Finding the right biaxial strain in the (10-10) plane for a chosen volume per atom in Al10WMo (P312)

For Al10WMo (P312), the aim is a volume per atom of 15.370 Å³, within 0.020 Å³. The question is what biaxial strain in the (10-10) plane gets there, and SevenNet-l3i5 calculations in SevenNet answer it. The calculations can only be run at a fixed set of settings: -2, -1, 0, +1 and +2 %.

The first run, at 0 %, gives 15.472 Å³. The result so far is too high, and physics points the way: stretching a crystal usually gives it more volume. Moving accordingly to −2 % gives 15.258 Å³.

By a linear estimate from the last two runs, the target lies near −1.0 %. The run at −1 %, the nearest setting available, gives 15.361 Å³. With that, the target of 15.370 Å³ is met within the tolerance after three runs.